Using VASP 6.6.1 with B3LYP, the band gap is calculated for candidates from 11 crystals of space group R3, one at a time, until one reaches 3.219 eV within 0.090 eV. Each structure had already been relaxed with PBE, and these calculations were performed on the resulting geometries.

The table below lists the known mean atomic mass of each candidate.

```
candidate,mean atomic mass (u)
MgSi2GeO6,25
LaScAlBiO6,52
MgTi2GeO6,29
Sc2AlInO6,33
Zn2GeSnO6,42
ScAl2BiO6,40
Cd2GeSnO6,51
AlFeBi2O6,60
MgGeSn2O6,43
Ca2ZrHfS6,54
Mg2GeSnO6,34
```

The choice is guided by earlier results for crystals of space group R3, in which a higher mean atomic mass usually accompanies a smaller band gap. The search starts with Sc2AlInO6, which gives 5.571 eV. This is too high, so a crystal with a higher mean atomic mass comes next: AlFeBi2O6, whose mean atomic mass is 60 u. It gives 3.304 eV. The answer is AlFeBi2O6, with 3.304 eV, found after two runs.